**Which of the crystals that contain palladium has the wanted Debye temperature**

We are looking for a crystal among 16 crystals that contain palladium whose Debye temperature is 442.3 K, give or take 7.0 K. Each candidate is calculated separately with MEAM in LAMMPS 22 Jul 2025. The table below lists the mean nearest-neighbour distance of each candidate, taken from earlier calculations.

```
candidate	mean nearest-neighbour distance (Å)
Ni5Pd2 (C2/m)	2.568
Co4Pd (I4/mmm)	2.517
AlPd8 (I4/mmm)	2.669
FePd (R-3m)	2.661
NiPd (WC type)	2.651
Ni7Pd (P2/m)	2.501
NiPd3 (Cu3Au type)	2.705
Ni3Pd (P6_3/mmc)	2.540
Ni2Pd (CdI2 type)	2.546
Ni2Pd (P-3m1)	2.546
Co3Pd2 (I4/mmm)	2.571
Co5Pd3 (C2/m)	2.576
Ni4Pd (R-3m)	2.509
NiPd (P4/nmm)	2.562
Co5Pd3 (Pm)	2.531
Cu4Pd (I4/m)	2.559
```

We can use a trend from earlier results here. For crystals that contain palladium, those with a larger mean nearest-neighbour distance mostly have a lower Debye temperature.

Our first candidate, Ni4Pd, gives a Debye temperature of 419.2 K. To bring the result up, we choose Ni7Pd, whose mean nearest-neighbour distance of 2.501 Å is smaller. Its result is 442.1 K. This crystal meets the target of 442.3 K within the tolerance, so we stop after two runs.